Finding the thickness of a film with (110) faces that gives NiPt (P4/mmm) a chosen mean nearest-neighbour distance

The goal is to find the thickness of a film with (110) faces that gives NiPt (P4/mmm) a mean nearest-neighbour distance of 2.59 Å, within 0.01 Å. Calculations with PBE in VASP are used for this. Runs are possible only at the following settings: 3.8, 7.7, 11.5 and 15.4 Å.

The search begins at 3.8 Å. Here the result is 2.55 Å. The first result, taken at the outermost setting, was under the target. The search can only move one way from there, so 7.7 Å followed, giving 2.59 Å. The target of 2.59 Å is met within the tolerance. The search took two runs.